# Crystals that contain magnesium: selection by formation energy

Task: find which of 9 crystals that contain magnesium has a formation energy of -2.6779 eV/atom, within 0.0500 eV/atom. Formation energy calculated one candidate at a time with PBEsol in VASP 6.6.1. Candidates with their known mean atomic mass:

```
candidate	mean atomic mass (u)
MgCoTe2 (P-4m2)	84.61
MgCd4Te5 (R3m)	111.19
CaMg2P2O8 (R3m)	21.43
Na2MgSe2 (Ibam)	45.65
RbMgSb (P4/nmm)	77.18
Mg5SeS4 (I-4m2)	32.87
MgPd5P (P4/mmm)	83.91
K2Mg5Sn3 (I4/mmm)	55.59
MgCu2SiSe4 (Pmn2_1)	61.92
```

Guide for the search: in earlier results for crystals that contain magnesium, formation energy mostly rises with mean atomic mass, a higher mean atomic mass going with a higher formation energy.

The first candidate, Mg5SeS4, gives -1.3692 eV/atom.

Too high, so the search moves to a lower mean atomic mass. CaMg2P2O8, with 21.43 u, gives -2.6600 eV/atom.

This crystal fits. No further candidates checked.